### Setting the lattice parameter c of B6P (R-3m) by pressure

This memo tracks a search on B6P (R-3m). The pressure is varied until the lattice parameter c is 11.55 Å within 0.02 Å. All runs use PET-MAD-S 1.6 in UPET. Results can be obtained only for 0, 5, 10 and 15 GPa.

The first run is at 0 GPa. It gives 11.81 Å.

Current result: too high. From physics, pressure usually shortens the lattice parameters. So the search moves to 10 GPa. Result: 11.56 Å. The result is close enough to 11.55 Å. The search ends here, after two runs.